The mean nearest-neighbour distance of NiPd (WC type) as a function of biaxial strain in the (10-10) plane

I now ask what biaxial strain in the (10-10) plane brings the mean nearest-neighbour distance of NiPd (WC type) to 2.633 Å, allowing a tolerance of 0.001 Å. To find out, I carried out a series of MEAM calculations in LAMMPS 22 Jul 2025. Calculations are available only at the following settings: 0, +0.75, +1.5 and +2.25 %.

I started the search at 0 %, where the value comes out as 2.651 Å. I began at one end of the range of settings, and the result there was too high. All remaining candidates lie on the opposite side, so the second run uses +1.5 %. It gives 2.640 Å. Drawing a straight line through the two most recent points, I expect the target at about +2.45 %. The nearest setting I can use is +2.25 %, giving 2.633 Å. This meets the target of 2.633 Å within the tolerance, which concludes the search.